## CdS (zinc blende): reaching a target pressure by varying the uniaxial strain along z

Which uniaxial strain along z gives CdS (zinc blende) a pressure of -1.62 GPa? A result within 0.10 GPa counts as a hit. Runs are made with LDA in the unnamed code. The calculations can be done only at -3, -2.5, -2, -1.5, -1, -0.5, +1, +1.5, +2, +2.5 and +3 %.

We start at -0.5 %. The result is 0.34 GPa. Our value is too high. It is known that stretching a crystal lowers the pressure in it. This points to +1.5 % as the next setting. With +1.5 %, the value is -0.99 GPa. By a straight line through the last two points, the target lies at about +2.45 %. We run at +2.5 %, the nearest setting. This gives -1.61 GPa. This value is close enough to the target. No further runs are needed.

The following table summarizes each run from the steps above. Rows appear in the order of the calculations.

| strain (%) | pressure (GPa) |
|---|---|
| -0.5 | 0.34 |
| 1.5 | -0.99 |
| 2.5 | -1.61 |